At which biaxial strain in the (0001) plane does the volume per atom of CrMoN2 (P6_3/mmc) come to 9.541 Å³, within 0.030 Å³? This is answered with calculations in SIESTA, using PBE. The only settings that can be computed are 0, +1.2, +2.4 and +3.6 %.

The search starts at 0 %. The result is 9.125 Å³. At this point the value is too low. The relevant fact is that stretching a crystal usually gives it more volume. This points to +1.2 % as the next setting. The run gives 9.283 Å³. A straight line through the last two runs reaches the target at about +3.2 %. The nearest available setting is +3.6 %. It gives 9.613 Å³. The results at +1.2 % and +3.6 % bracket the target. So +2.4 %, between these two, is tried next. It gives 9.445 Å³. Settings +2.4 % and +3.6 % sit next to each other in the range. Their results bracket the target of 9.541 Å³. Yet both are outside the tolerance. We report +3.6 % as the closest, with 9.613 Å³. A linear estimate between them gives about +3.1 %.